Goal: among 9 crystals of space group I4/m, one with a density of 1.68 g/cm³, within 0.40 g/cm³. I run PBE in VASP on the candidates one after the other.

For each candidate I already have the mean atomic mass:

```
candidate  mean atomic mass (u)
FeCo4                     58.32
VN2                       26.32
Li4SiS4                   20.45
Ir4Ru                    173.99
ScAs4                     68.93
Hf5H2                    127.78
WH3Cl4                    41.08
In4Ru                    112.07
ZnC4                      22.68
```

Previous results for crystals of space group I4/m link a higher mean atomic mass with a higher density in most cases, and I choose the next candidate with that in mind.

1. I started with FeCo4 and got 8.76 g/cm³.
2. Too high. I moved to Li4SiS4, whose mean atomic mass is lower (20.45 u), and got 1.75 g/cm³.

This is within tolerance, so the search ends here after two runs.